**Finding the number of layers at which CdCl2 (R-3m) reaches a target minimum direct gap**

In this protocol the number of layers is varied until the minimum direct gap of CdCl2 (R-3m), calculated with r2SCAN+D3(BJ) in VASP, matches 4.384 eV within 0.020 eV. As a preliminary step, the crystal structures had been relaxed with PBE+D3(BJ), and these structures were then used unchanged. Within the present set of calculations, the setting can take only the values 1, 2, 3 and 4 layers, and values in between are not accessible.

At 1 layer, the starting point of the search, the result is 4.604 eV. The extreme setting used in the first run produced a value that was too high, which leaves only one side of the range open. The run with 3 layers follows and gives 4.300 eV. Since the results at 1 layer and 3 layers bracket the target, we continue at 2 layers, which lies between them, and obtain 4.386 eV. The result therefore agrees with the target of 4.384 eV within the tolerance, and no further runs are needed.